Screening crystals that contain tantalum for a chosen maximum atomic spin moment

A maximum atomic spin moment of 1.576 μB, within 0.100 μB, is sought among 11 crystals that contain tantalum, calculating the candidates one by one with LDA in SIESTA. The crystal structures had been relaxed beforehand with PBEsol. Earlier calculations give the density of states near the Fermi level of each candidate, as listed in the table below.

| candidate | DOS within 0.2 eV of the Fermi level (states/eV per atom) |
|---|---|
| Sr2TaRuO6 (P4/mmm) | 0.3 |
| TaNb2CrN4 (R-3m) | 0.5 |
| SrCaTaFeO6 (F-43m) | 0.3 |
| Mg2TaFeO6 (Fm-3m) | 0.3 |
| Ti2Ta2NiRu5 (P4mm) | 0.8 |
| TaAl2Co (I4/mmm) | 1.1 |
| TaFePb2O6 (P4/mmm) | 0.3 |
| Ti2Ta3N5 (P-6m2) | 0.5 |
| TaNbCrN3 (P3m1) | 0.4 |
| Ta4Co4NiRu (P4/mmm) | 1.2 |
| TaCrN2 (Cm) | 0.7 |

Among crystals that contain tantalum, a higher density of states near the Fermi level has mostly come with a smaller maximum atomic spin moment in earlier results, which guides the selection. The search starts with TaNbCrN3, which gives 2.066 μB. Since the result lies above the target, the next candidate should have a higher density of states near the Fermi level. The choice is TaNb2CrN4 (0.5 states/eV per atom), giving 2.039 μB. Too high. Moving to a higher density of states near the Fermi level, the next candidate is TaCrN2 (0.7 states/eV per atom), which gives 1.539 μB. With this value inside the tolerance, the search is complete after three runs.